# Tuning the electronic permittivity of GaP (zinc blende) by varying the biaxial strain in the (111) plane

Search over biaxial strain in the (111) plane for GaP (zinc blende), target electronic permittivity 10.161 within 0.010, using PBE+D4 in VASP 6.6.1. Structures were relaxed beforehand with PBEsol. The settings are limited to -3, -2, -1 and 0 %.

Run 1, at 0 %, gives 10.327.
Too high at the first run, which used the outermost setting. The next run therefore uses −2 % and gives 10.163.
The target of 10.161 is met within tolerance, so the search stops here.